Search over pressure for a target volume per atom of MgZnAsF (P3m1)

For MgZnAsF (P3m1), the pressure was sought at which the volume per atom equalled 18.82 Å³ to within 0.10 Å³. The volume per atom was calculated with PBE+D3(BJ)-ATM using the unnamed plane-wave code. No settings other than 0, 2, 4 and 6 GPa could be used for the runs.

The first run, at 0 GPa, gave 20.34 Å³. The current value was too high, and because pressure lowers the volume per atom, the search turned to the side this implied. At 2 GPa the result was 19.52 Å³. Drawing a straight line through the two most recent results gave an estimate of about 3.7 GPa. At 4 GPa, the nearest setting available, the value was 18.86 Å³. As this was within the tolerance, the search stopped at that point.